### Which of the crystals that contain cadmium meets a target effective hole mass?

The aim is to identify, from 11 crystals that contain cadmium, a crystal whose effective hole mass equals 2.67 mₑ with a tolerance of 0.03 mₑ. Candidates are calculated one after another with PBE in VASP.

Previously computed values of the minimum direct gap are collected for all candidates in the following table.

```
candidate    structure  minimum direct gap (eV)
Mg3Zn2CdTe6       P3m1                    1.069
ZnCd2TeSe2        P3m1                    0.484
Cd6Te5Se          P31m                    0.530
Cd6TeSe2S3        P31m                    0.505
MgCd3Se4          Amm2                    0.885
MgCd2SnO4         Pmm2                    1.733
MgIn4CdSe8       F-43m                    0.382
Be4CdTeS4          R3m                    1.240
Zn3Cd4S7          Imm2                    1.243
Cd5Te3Se2           Cm                    0.393
MgBeCd2Te4          Cm                    1.284
```

Among crystals that contain cadmium, previous calculations show that a larger minimum direct gap generally accompanies a larger effective hole mass. The selection is informed by this correlation.

1. The initial calculation, for Mg3Zn2CdTe6, returns an effective hole mass of 0.34 mₑ.
2. As this falls short of the target, a crystal with a larger minimum direct gap is chosen next: MgCd2SnO4, with 1.733 eV, which gives 2.68 mₑ.

This crystal therefore meets the criterion of 2.67 mₑ, and the search concludes after two runs.